# Searching among crystals of space group P4/mmm that contain tungsten for a chosen density of states near the Fermi level

This section searches 10 crystals of space group P4/mmm that contain tungsten for one with a density of states near the Fermi level of 0.95 states/eV per atom, to within 0.03 states/eV per atom. Candidates are calculated one at a time with PBE in Quantum ESPRESSO. Earlier calculations give the mean nearest-neighbour distance for each candidate, as shown in the following table.

| candidate | mean nearest-neighbour distance (Å) |
|---|---|
| Ta3W | 2.8375 |
| NiW | 2.6634 |
| TiWCN | 2.1469 |
| CsWN2F | 2.2373 |
| Re3W | 2.7100 |
| RbWN2F | 2.2010 |
| WSnO4 | 2.1538 |
| PdPtW6 | 2.8140 |
| Cu2PtW | 2.6727 |
| KWN2F | 2.1789 |

Among crystals of space group P4/mmm that contain tungsten, earlier results show that those with a larger mean nearest-neighbour distance mostly also have a higher density of states near the Fermi level. This trend guided the choice of candidates.

For KWN2F, the first candidate, the density of states near the Fermi level is 0.32 states/eV per atom. Since the result lies below the target, the next candidate should have a larger mean nearest-neighbour distance. This is Re3W, with 2.7100 Å, and its calculation gives 0.94 states/eV per atom. With this result the search is complete: this crystal is the one that was looked for, and it took two runs to find it.